The target is a transverse speed of sound of 2.2 km/s, within 0.1 km/s. The candidates are 13 crystals that contain phosphorus. Each is calculated in turn with PET-OMAD-S in UPET. The table below lists the known mean atomic mass of each candidate.

| candidate | mean atomic mass (u) |
|---|---|
| Al2In2SbP3 (Cmm2) | 62.3 |
| Ca6As2PI3 (C2/m) | 66.8 |
| Al4AsP3 (I-42m) | 34.5 |
| Al4Sb3P (P-43m) | 63.0 |
| Sc4SbP3 (Pm-3m) | 49.3 |
| Sc4As3P (Pm-3m) | 54.4 |
| Ca6BiPCl6 (P4/mmm) | 49.5 |
| BaSr3Li4P4 (C2/m) | 46.0 |
| In2AsP (Imma) | 83.9 |
| GaP (P4_2/mnm) | 50.3 |
| Ga4Cu2P2Se3S (C2) | 61.4 |
| Al3Ga3Sb5P (P3m1) | 77.5 |
| AlB2PN2 (P3m1) | 17.9 |

We limit the rule to crystals that contain phosphorus. For these, earlier results show that a higher mean atomic mass mostly means a lower transverse speed of sound. The next candidate is chosen accordingly. The first calculation is for Ga4Cu2P2Se3S. It yields 2.6 km/s. This is too high. So a crystal with a higher mean atomic mass comes next. That is Ca6As2PI3, with a mean atomic mass of 66.8 u. It gives 2.3 km/s. The result meets 2.2 km/s. So this crystal is the answer.